## Locating a target transverse speed of sound among crystals that contain silver

A crystal with a transverse speed of sound of 1.60 km/s, within 0.07 km/s, was searched for among 15 crystals that contain silver. To this end, the transverse speed of sound was computed with MACE 0.3.16, using MACE-MPA-0, for one candidate at a time. Below, the volume per atom known from earlier calculations is tabulated for each of the candidates.

\begin{tabular}{lrr}
\hline
candidate & structure & volume per atom (Å³) \\
\hline
AlAgS2 & I-42d & 21.77 \\
Al2Ag2Se3S & C2 & 24.49 \\
Cs3AgGe4 & Pmmn & 38.39 \\
AlGaAg2O4 & P-6m2 & 12.02 \\
Al5CoAg & Cm & 15.19 \\
AgPd3 & Cu3Au type & 15.98 \\
Tl2CuAgS4 & I-4 & 24.56 \\
Al3Ag & P4/mmm & 16.68 \\
Cu3AgRh2 & Pm & 13.85 \\
TaNbAg2O6 & P4/m & 12.68 \\
ZrCu2Ag & Heusler & 16.08 \\
Ag2Hg4Pd3 & Fmm2 & 18.74 \\
NiCuAgSn & Pmn2\_1 & 15.39 \\
Co3Ag2Ru & P3m1 & 13.81 \\
Ag6SbPTe6 & R3m & 29.28 \\
\hline
\end{tabular}

Candidates were selected with the help of earlier results for crystals that contain silver, which show that a larger volume per atom mostly coincides with a lower transverse speed of sound. The first candidate was ZrCu2Ag, for which a transverse speed of sound of 2.12 km/s was obtained. A crystal with a larger volume per atom was required, since the result was too high. For Al2Ag2Se3S, with 24.49 Å³, the calculation yielded 1.90 km/s. According to a linear estimate, the target corresponded to a volume per atom of about 35.96 Å³. The next candidate was Cs3AgGe4 (38.39 Å³), which gave 1.35 km/s. A straight line through the last two results put the target at a volume per atom of about 32.07 Å³. Of the candidates left, Ag6SbPTe6 came nearest, at 29.28 Å³, and gave 0.99 km/s. The result for Ag6SbPTe6 moved away from the target, contrary to the rule of thumb, which indicates that the volume per atom is not the only factor. The search was nevertheless continued. Since the value fell short of the target, Tl2CuAgS4, with a smaller volume per atom of 24.56 Å³, was calculated next, yielding 1.54 km/s. With this value, the crystal sought was found, and no further candidates were examined.